Exercise: screening crystals of three elements for a chosen minimum optical phonon frequency

The task is to find, among 16 crystals of three elements, a crystal whose minimum optical phonon frequency is 16.48 cm⁻¹ within 4.00 cm⁻¹. I run PET-OMat-S in UPET 0.3.1 for one candidate after another.

Before starting, I list the bulk modulus of the candidates, which earlier calculations have already provided.

| candidate | structure | bulk modulus (GPa) |
|---|---|---|
| CrWO6 | P2_1 | 80 |
| HfPdTe4 | P-3m1 | 23 |
| Y4GaN5 | R3m | 111 |
| HfTiSi4 | P2/c | 133 |
| YHfN2 | P4/mmm | 203 |
| Hf4CN | Cmmm | 179 |
| Sc2AlP3 | Immm | 93 |
| Zn5HgTe6 | Pm | 41 |
| Sn4Se3S5 | Cm | 35 |
| Ti2GaFe3 | P6_3/mmc | 161 |
| NiPtMo2 | Pmmm | 238 |
| Al5As3P2 | Cm | 73 |
| ZrHf3N4 | Cmmm | 250 |
| Ta6AlNi | Pm-3 | 174 |
| Al4As3P | Amm2 | 71 |
| Ga5As2P3 | Cm | 68 |

I choose the candidates using a trend from earlier results: among crystals of three elements, the minimum optical phonon frequency is mostly higher where the bulk modulus is higher.

1. I start with HfTiSi4. The calculation gives 119.28 cm⁻¹.
2. I need a lower value, so I go to a crystal with a lower bulk modulus. For HfPdTe4, with 23 GPa, I get 16.76 cm⁻¹.

So this crystal is the one I wanted, and I stop here.